The aim was to find the pressure at which the lattice parameter c of TaN (WC type) reached 2.882 Å, within 0.001 Å. This was answered with PET-OMat-S calculations in UPET 0.3.1. No runs were possible between or beyond the listed settings, which were 0, 3, 6, 9 and 12 GPa.

At 0 GPa, the first run gave 2.890 Å.

The result up to this point was too high, and pressure usually shortens the lattice parameters. The search therefore went on with 6 GPa, which gave 2.875 Å.

A linear estimate from the last two runs put the target at about 3.2 GPa. The run was made at 3 GPa, the nearest available, and gave 2.882 Å.

With this the target was reached within the tolerance. The search took three runs in total.